At which biaxial strain in the (0001) plane does the volume per atom of GaInAs2 (R3m) come to 27.68 Å³, within 0.05 Å³? I answered this with PBE calculations in VASP. The settings are limited to 0, +0.8, +1.6 and +2.4 %, so any run has to use one of them.

At 0 %, the first run gave 26.70 Å³.
The current value is too low. Stretching a crystal usually gives it more volume, so I chose +0.8 % as the next setting. It gave 27.02 Å³.
A linear estimate from the last two runs points to about +2.45 %. I used +2.4 %, the closest available setting, and it gave 27.66 Å³.
Since this lies within the tolerance, no further runs were needed. The search took three runs in total.